### Picking one of the films that contain tellurium by its ionisation energy

Here is our question. Which of 10 films that contain tellurium has an ionisation energy of 5.0 eV, within 0.1 eV? We calculate the ionisation energy for one candidate at a time, using LDA in CP2K. All structures had been relaxed in advance. That relaxation used PBE, a different method. Earlier calculations give the band gap of each candidate. The table below lists these values.

```
candidate,crystal structure,film,band gap (eV)
Zn5Te2Se2S(11-20),R3m,8.3 Å,1.66
CdPbTeSe(11-20),R3m,6.5 Å,1.51
Al2TeC(11-20),–,"7 Å, Te at the surface",0.75
ZnCd2Hg2Te5(11-20),R3m,4.6 Å,1.78
ZnHg4Te5(100),I-4m2,4.6 Å,1.50
Ge5Te3SeS(010),Cm,6.2 Å,0.76
Ge2Sb2Te5(010),Cm,6.1 Å,0.71
CdSn2Te2Se(010),P2_1/m,8.8 Å,0.61
Cd3TeSe2(11-20),P3m1,6.7 Å,1.36
Sc2GeTe3Se(100),Imm2,8.7 Å,0.52
```

Earlier work on films that contain tellurium gives us a hint. If the band gap is larger, the ionisation energy is mostly higher as well. We follow this hint when choosing. The first candidate is CdPbTeSe(11-20). Its ionisation energy comes out as 5.2 eV. The result is above what we want. We turn to Cd3TeSe2(11-20), which has a smaller band gap of 1.36 eV. Its calculation gives 5.7 eV. The result for Cd3TeSe2(11-20) is a surprise. It lies further from the target, although the band gap suggested otherwise. The band gap is not the only factor. The search continues. To lower the result, the next crystal has a smaller band gap: Sc2GeTe3Se(100), 0.52 eV, giving 5.0 eV. This crystal is the one we wanted. The search ends after three runs.